The question is which share of Zr replaced by Hf gives ZrN (rock salt) a mean nearest-neighbour distance of 2.275 Å, within 0.002 Å. It was answered by calculations with PET-OMat-S in UPET 0.3.1. Bear in mind that we can only look at 0, 25, 50, 75 and 100 %, since those are the settings for which runs can be done here.

A first calculation at 25 % yields 2.290 Å. The value is above the target. With only one point the direction is not yet known, so we tried 50 % next and got 2.282 Å. A straight-line estimate through the last two runs lands at about 72 %. Since 75 % is the nearest available setting, that was run next, giving 2.275 Å. That is close enough to the target of 2.275 Å, and the search ends.